The electron affinity across sheets that contain calcium and how to hit a target

To find which of 11 sheets that contain calcium has an electron affinity of 4.88 eV within 0.09 eV, we run PBE+D3(BJ) calculations in GPAW 26.7.0, one candidate at a time.

From earlier calculations, we have the following values of band gap for the candidates.

| candidate | form | band gap (eV) |
|---|---|---|
| CaMgCl4 | 2 layers | 5.327 |
| CaCdCl4 | single layer | 4.145 |
| CaMg2Cl6 | 2 layers | 5.406 |
| CaCl2 | parallel, Cl over Cl | 5.611 |
| CaBiS2F | single layer | 0.733 |
| CaCdBr4 | 3 layers | 3.180 |
| CaCdH4O4 | single layer | 2.846 |
| CaPb3I8 | 2 layers | 2.728 |
| CaAsTe3 | 3 layers | 0.622 |
| CaHBr | single layer | 4.217 |
| CaHgCl4 | single layer | 2.753 |

For sheets that contain calcium, a larger band gap has mostly gone along with a smaller electron affinity in earlier results. That trend guides which candidate to try.

The first candidate is CaCl2, with an electron affinity of 2.48 eV.

That is too low, so we turn to a crystal with a smaller band gap: CaBiS2F, whose band gap is 0.733 eV. It gives 4.16 eV.

The value falls short, so we move to CaAsTe3, with a smaller band gap of 0.622 eV, and obtain 4.82 eV.

This is the crystal we were looking for, so the search stops here.